At which biaxial strain in the (111) plane does the density of SiPbO3 (cubic perovskite) reach 8.844 g/cm³, within 0.030 g/cm³? We answer this with a series of PET-OMat-S calculations in UPET. Runs were possible at -1.6, -0.8, 0, +0.8 and +1.6 % and at no other settings, which limits the question to these points.

A first calculation at 0 % gives 8.949 g/cm³.
The value so far was too high. Because stretching a crystal usually lowers its density, the next run used +0.8 %, which gave 8.827 g/cm³.
This lies within the tolerance, so the search ends here.